GaAl3N4 (P-43m): reaching a target density by varying the biaxial strain in the (001) plane

Here I looked for the biaxial strain in the (001) plane that gives GaAl3N4 (P-43m) a density of 3.86 g/cm³, allowing a deviation of 0.01 g/cm³. All runs used PBE in VASP 6.6.1. One thing to be aware of is that the setting cannot be varied freely. Runs are possible at -2, -1, 0, +1 and +2 % and at no other values.

A first run at 0 % gives 3.93 g/cm³. The current result is too high, and stretching a crystal usually lowers its density. Putting those two together, the next setting to try was +1 %. It gave 3.89 g/cm³. A straight line through the last two runs reaches the target at about +1.8 %. The nearest setting available is +2 %, which gives 3.86 g/cm³. This is close enough to the target of 3.86 g/cm³, and the search ends after three runs.